### Searching crystals that contain niobium for a target formation energy

We look for a crystal with a formation energy of −0.90 eV/atom, give or take 0.03 eV/atom, among 11 crystals that contain niobium. The formation energy is computed for one candidate after another, with PBE+D3(BJ) in the unnamed code. The table below lists the volume per atom for each candidate, taken from earlier calculations.

```
candidate  structure  volume per atom (Å³)
NbSeS           P3m1                19.961
NbReMoS6          Cm                17.471
NbPI           P-6m2                21.765
NbPF           P-6m2                15.472
NbWSe2S2        P3m1                19.207
NbInS4           I-4                25.741
Nb3WTe3S5         Cm                20.867
NbWMo2S8       P-6m2                17.641
ZrHfNbN3        P3m1                11.291
NbMo3S8           Pm                17.753
TiNbSnTe6         Cm                27.406
```

Earlier results for crystals that contain niobium show that those with a larger volume per atom mostly have a higher formation energy, which helps choose where to look next.

First up is Nb3WTe3S5, with a formation energy of −0.83 eV/atom. The result is too high, so the next volume per atom should be smaller. NbWSe2S2 has 19.207 Å³. It gives −0.87 eV/atom. This is the crystal we were looking for, so the search stops here.